We look among 10 crystals of space group Immm for one whose band gap is 2.65 eV, to within 0.10 eV. Each candidate is calculated separately with LDA in Quantum ESPRESSO. Here is the formation energy of each candidate, known from earlier calculations:

```
candidate	formation energy (eV/atom)
Mg4HgO5	-2.4441
Mg4ZnO5	-2.7829
Mg4CdO5	-2.6502
Ta2VC3	-0.5921
Bi4Te3S3	-0.0710
FeNi4	-0.0308
Hf2GeSnO8	-2.9232
Si3SnO8	-2.7404
Hf3TiO8	-3.7667
Zr2HfTiO8	-3.6980
```

For crystals of space group Immm, earlier results point one way: a higher formation energy mostly comes with a smaller band gap. The choice of candidate follows this.

Ta2VC3 first. Its band gap is 0.00 eV. Too low. So next a crystal with a lower formation energy: Hf2GeSnO8, whose formation energy is −2.9232 eV/atom. It gives 2.10 eV. Join the last two results with a straight line and the target falls at a formation energy near −3.5337 eV/atom. We take Zr2HfTiO8, with −3.6980 eV/atom, and get 2.64 eV. This is the crystal that was sought, with a value matching 2.65 eV.